**The volume per atom of GeSb (rock salt) as a function of the biaxial strain in the (001) plane**

This part of the report searches for the biaxial strain in the (001) plane that gives GeSb (rock salt) a volume per atom of 24.62 Å³, within 0.07 Å³, based on calculations with PBE in Quantum ESPRESSO. Only the settings 0, +1, +2 and +3 % were available for the runs.

A first run was made at +1 % and gave 25.10 Å³. It is known that stretching a crystal usually gives it more volume. As the current value was too high, this pointed towards 0 %, and that run returned 24.66 Å³. Since this result lies within the tolerance, the search was complete after two runs.